Calculations with PBE0 in VASP 6.6.1 were used to find the biaxial strain in the (010) plane that brings the minimum direct gap of Ga4As3P (Pc) to 2.037 eV within 0.030 eV. Atomic positions and cell parameters were taken from earlier relaxations with PBEsol. Within this data set, the setting takes the values 0, +1, +2 and +3 % only.

The search starts at 0 %, with a result of 2.429 eV. A value that is too high at the very end of the range leaves only the settings on one side to be tried, and the search accordingly moved to +1 %, where the result was 2.234 eV. From a straight line through the previous two runs, the target is expected at about +2.0 %. The next run was therefore made at +2 % and gives 2.018 eV. With this result inside the tolerance, the search is complete. It required three runs.